For AlN (rock salt) I wanted the biaxial strain in the (001) plane at which the maximum zone-centre phonon frequency without LO shift reaches 491.72 cm⁻¹, within 10.00 cm⁻¹. I searched for it with AM05 calculations in VASP. The available settings are -3.6, -2.4, -1.2 and 0 %. No runs are possible between or beyond these values.

I began with a run at 0 % and got 468.68 cm⁻¹.

The first run, made at the limit of the available settings, produced a value that was too low. All remaining candidates therefore lay on one side of it, and of these I took -1.2 %, which gave 517.32 cm⁻¹. This search ended without a match. -1.2 % and 0 % are next to each other among the available settings, and their results enclose 491.72 cm⁻¹, yet both fall outside the tolerance. I record 0 % as the closest, with 468.68 cm⁻¹. Interpolating linearly between them puts the target at about -0.6 %.